Tuning the strain normal to the plane of Zn4CdS5 (P3m1) by biaxial strain in the (0001) plane

Calculations with PBEsol in VASP are used to find at which biaxial strain in the (0001) plane the strain normal to the plane of Zn4CdS5 (P3m1) equals -1.23 %, within 0.10 %. Calculations are available only at -2, -1, +1 and +2 %.

The calculation at -2 %, the first in the series, gives 1.34 %. The value found up to this point is too high. A crystal that is stretched in a plane usually gets thinner across it, so the search moves to +1 %, where the result is -0.64 %.

Drawing a straight line through the last two results puts the target near +1.9 %. The run is made at +2 %, the nearest available setting, and gives -1.28 %. Since the value is now within the tolerance, no further runs are needed. The search took three runs in all.

The table below lists all of these runs in the order in which they were made.

| strain (%) | normal strain (%) |
|---|---|
| -2 | 1.34 |
| 1 | -0.64 |
| 2 | -1.28 |